Suppose we need the lattice parameter a of CaSe (rock salt) to be 5.3424 Å, to within 0.0600 Å. At which share of Se replaced by O does that happen? Calculations with PBEsol in VASP can tell us. For this question, the allowed settings are 0, 25, 50, 75 and 100 %. A run at any other setting is not possible.

To begin, a run at 25 % yields 5.6850 Å. That is too high. With only one run, we do not yet know which way to go, so a second run is made at 75 %. It gives 5.1563 Å. From the last two runs, a linear estimate puts the target at roughly 57 %. We take 50 %, the nearest available setting, and obtain 5.4512 Å. At the end we have to accept that no setting fits. The target, 5.3424 Å, falls between the results for the neighbouring settings 50 % and 75 %, and neither is within the tolerance. Closest is 50 %, at 5.4512 Å. If we join the two results with a straight line, it crosses the target at about 59 %.